## Dependence of the strain normal to the plane of Ni4SiGe3 (Pm) on biaxial strain in the (001) plane

For Ni4SiGe3 (Pm), the biaxial strain in the (001) plane is sought that gives a strain normal to the plane of -2.5 % to within 0.2 %. Each setting is evaluated with PET-MAD-S 1.6 in UPET 0.3.1. Because the runs were restricted to -2, -1, +1 and +2 %, intermediate settings are not considered here.

Starting at +1 %, the calculation returns -1.2 %.

It is known that a crystal that is stretched in a plane usually gets thinner across it. With the current value too high, the search therefore continues at +2 %, where the result is -2.5 %. In total two runs were needed, as this result falls within the tolerance.